The biaxial strain in the (0001) plane at which Sr2NCl (R-3m) reaches a target strain normal to the plane

We search for the biaxial strain in the (0001) plane that sets the strain normal to the plane of Sr2NCl (R-3m) to -1.4 % within 0.1 %. Each run uses CHGNet 0.3.0+D3(BJ) in the chgnet package. Calculations are available only at -2, -1, +1 and +2 %.

We start at +1 %. This gives -0.7 %. The result to date is too high. The next step follows from the fact that a crystal that is stretched in a plane usually gets thinner across it. Setting +2 % gives -1.4 %. With this result inside the tolerance, the search stops.